Among 13 single layers, one with a minimum direct gap of 1.2 eV, within 0.1 eV, is wanted. The calculations are done with rVV10 in VASP, candidate by candidate. The mean nearest-neighbour distance of each candidate is known from earlier calculations and is listed below.

<table>
<tr><th>candidate</th><th>mean nearest-neighbour distance (Å)</th></tr>
<tr><td>MoSe2</td><td>2.573</td></tr>
<tr><td>TiS3</td><td>2.269</td></tr>
<tr><td>GeBi2Te2Se2</td><td>2.930</td></tr>
<tr><td>SiS2</td><td>2.337</td></tr>
<tr><td>WMoSe4</td><td>2.574</td></tr>
<tr><td>SnSb2Te2Se2</td><td>2.982</td></tr>
<tr><td>Zr2SeS3</td><td>2.605</td></tr>
<tr><td>PtSe2</td><td>2.563</td></tr>
<tr><td>BN</td><td>1.452</td></tr>
<tr><td>Bi2Te3</td><td>3.153</td></tr>
<tr><td>GeBi2Te2S2</td><td>2.890</td></tr>
<tr><td>MoTeSe</td><td>2.645</td></tr>
<tr><td>SiTe2</td><td>2.559</td></tr>
</table>

In earlier results for single layers, the mean nearest-neighbour distance and the minimum direct gap mostly move in opposite directions, so a larger mean nearest-neighbour distance points to a smaller minimum direct gap. This guides the choice. For SiS2, the first candidate, the calculated minimum direct gap is 1.9 eV. The value lies above the target. We therefore choose a crystal with a larger mean nearest-neighbour distance, namely Zr2SeS3 (2.605 Å), which gives 0.9 eV. The linear estimate from the last two results is a mean nearest-neighbour distance of about 2.525 Å. The closest remaining candidate is SiTe2, with 2.559 Å, and it yields 1.2 eV. This crystal is the one we were looking for, so the search ends after three runs.